**Which share of O replaced by N gives ZnSiO3 (Imm2) the wanted lattice parameter b**

At which share of O replaced by N does the lattice parameter b of ZnSiO3 (Imm2) reach 10.848 Å, within 0.003 Å? This is answered with PBEsol calculations in the unnamed code. Calculations can be carried out only at the following settings: 0, 5.56, 8.33 and 16.67 %.

A first run at 16.67 % yields 10.797 Å. Because the opening run used the extreme setting and fell short of the target, the remaining options all lie on one side of it. Next in line is 8.33 %, with a result of 10.827 Å.

A straight line through the last two runs reaches the target at about 2.5 %. The nearest available setting is 0 %, which gives 10.848 Å. Here the result falls within the tolerance, which concludes the search.